Which of 13 crystals that contain aluminium has an effective hole mass of 0.47 mₑ, within 0.07 mₑ? The effective hole mass is calculated with r2SCAN in VASP 6.6.1, one candidate at a time.

For the candidates, earlier calculations provide the minimum direct gap listed here.

```
candidate,structure,minimum direct gap (eV)
AlGa4InN6,P3m1,1.236
InAlN2,C2/m,2.508
AlInCu2Se4,P-3m1,1.161
AlCuS2,R-3m,2.316
AlGaIn2Sb2As2,Cm,0.327
YAlGaInO6,R3,3.598
ScAlO3,cubic perovskite,2.680
BaTiAl2O6,R32,1.898
AlN,rock salt,6.624
YAlGa2N4,I-4,2.954
AlGa3Sb4,P3m1,0.427
Al2BiAs,P-4m2,0.565
AlIn5N6,R3,0.626
```

The choice is guided by earlier results for crystals that contain aluminium: those with a larger minimum direct gap mostly have a larger effective hole mass.

1. Starting with AlGa3Sb4, the effective hole mass comes out as 0.10 mₑ.
2. Since the result is too low, AlGa4InN6 is chosen for its larger minimum direct gap (1.236 eV). It gives 0.65 mₑ.
3. A straight line through the last two results puts the target at a minimum direct gap of about 0.971 eV. Of those left, AlInCu2Se4 comes nearest (1.161 eV), and it gives 0.62 mₑ.
4. Since the result is too high, AlIn5N6 is chosen for its smaller minimum direct gap (0.626 eV). It gives 0.26 mₑ.

The search ends without a match. Based on the results so far and the rule guiding the search, the wanted crystal should have a minimum direct gap between 0.626 eV and 1.161 eV, but none of the untried candidates falls in that range. The closest result was that of AlInCu2Se4, at 0.62 mₑ.